Using VASP 6.6.1 with PBEsol, we search for the biaxial strain in the (0001) plane at which Na2PdC2 (P-3m1) has a density of 3.393 g/cm³, to within 0.010 g/cm³. Runs can be done at -2, -1, 0, +1 and +2 %, but not at any setting in between or beyond.

The first run, at 0 %, gives 3.265 g/cm³.

So far the value is too low. Since stretching a crystal usually lowers its density, the next setting to try is -2 %, which gives 3.393 g/cm³. That falls close enough to 3.393 g/cm³, and the search is done.